**Finding among crystals that contain indium a crystal with a target longitudinal speed of sound**

The target was a longitudinal speed of sound of 8.0 km/s, with a tolerance of 0.1 km/s, and the candidates were 13 crystals that contain indium. Each run used MACE-MPA-0 in MACE 0.3.16 and covered a single candidate.

We already had the mean atomic mass for all candidates, as shown in the table.

```
candidate      structure  mean atomic mass (u)
ZnIn4CdS8          F-43m                  63.8
In2PN              P-4m2                  68.7
AlGaInP3            Imm2                  50.7
Sc5In2N7            C2/m                  39.5
Lu2GaInO6          P-6m2                  63.0
GaInTeSe              C2                  97.8
InCuAu2Sn4          P2/m                 130.9
Al2Ga2InAs2P3         Cm                  55.1
GaIn4Sb3As2          R3m                 104.4
Ga2In3N5            R-3m                  55.4
GaIn4Sb4As            Cm                 109.1
InN            rock salt                  64.4
InBi            wurtzite                 161.9
```

Among crystals that contain indium, earlier results showed that the longitudinal speed of sound was mostly lower where the mean atomic mass was higher. The search followed this trend.

We began with ZnIn4CdS8 and obtained 4.6 km/s.

The last value fell short of the target, so Sc5In2N7, with its lower mean atomic mass of 39.5 u, was calculated next, giving 7.9 km/s.

The value was close enough to 8.0 km/s, and the search stopped with this crystal.